How to screen films that contain oxygen for a target ionisation energy

In this example, the question is which of 11 films that contain oxygen has an ionisation energy of 6.01 eV, within 0.10 eV. We calculate the ionisation energy for one candidate at a time, using PBEsol in VASP. The table below collects the band gap for all candidates, known from earlier calculations.

```
candidate       crystal structure                    film  band gap (eV)
YAlO3(11-20)                 P3m1                   9.9 Å           3.32
MgZn3O4(010)                   Cm                   8.1 Å           1.68
BeO(001)                 P4_2/mnm                  12.1 Å           5.50
YIn2Cu3O6(010)               C2/m                   5.1 Å           0.88
KAgSiO3(001)                 C2/c                   5.0 Å           2.55
KTlO(010)                    C2/m                   7.2 Å           1.43
TiO2(101)                I4_1/amd                  10.5 Å           2.50
HfO2(001)                P4_2/mnm                   6.4 Å           4.24
SiGeN2O(100)                    –  10 Å, N at the surface           2.87
MgSnO3(001)                  C2/m                  12.0 Å           2.08
ZrSiO4(100)              I4_1/amd                   9.9 Å           4.25
```

Since earlier results for films that contain oxygen show that a larger band gap mostly comes with a higher ionisation energy, the band gap gives us a hint about where to look.

As a first try, ZrSiO4(100) gives 7.50 eV.

That is too high, so next is a crystal with a smaller band gap: KAgSiO3(001), at 2.55 eV. It gives 4.41 eV.

From the last two results, a linear estimate points to a band gap of roughly 3.43 eV. We try YAlO3(11-20), whose band gap of 3.32 eV is nearest, and obtain 5.95 eV.

Here we have found the crystal we wanted, after three runs.